## Screening crystals of the CsCl type by maximum zone-centre phonon frequency without LO shift

Which of these 10 crystals of the CsCl type reaches a maximum zone-centre phonon frequency without LO shift of 95 cm⁻¹, within 6 cm⁻¹? We find out by running r2SCAN in VASP on one candidate after another.

From earlier calculations we already know the mean nearest-neighbour distance of each candidate:

| candidate | mean nearest-neighbour distance (Å) |
|---|---|
| TiW | 2.74 |
| AgW | 2.77 |
| CdAu | 2.91 |
| TiFe | 2.55 |
| NbCu | 2.69 |
| TlBr | 3.46 |
| MgAu | 2.83 |
| AlCo | 2.44 |
| ZrRh | 2.84 |
| YIr | 2.96 |

The choice is guided by earlier results for crystals of the CsCl type, in which those with a larger mean nearest-neighbour distance mostly have a lower maximum zone-centre phonon frequency without LO shift.

The first candidate, MgAu, comes out at 201 cm⁻¹.

That is too high, so next we take a crystal with a larger mean nearest-neighbour distance: YIr, whose mean nearest-neighbour distance is 2.96 Å. It gives 149 cm⁻¹.

Above the target, so we choose TlBr, whose mean nearest-neighbour distance of 3.46 Å is larger, and obtain 33 cm⁻¹.

Let's close this search. Our rule and the runs so far tell us the right crystal should sit between 2.96 Å and 3.46 Å in mean nearest-neighbour distance. There is no remaining candidate in that interval. Of everything we computed, YIr came closest, with 149 cm⁻¹.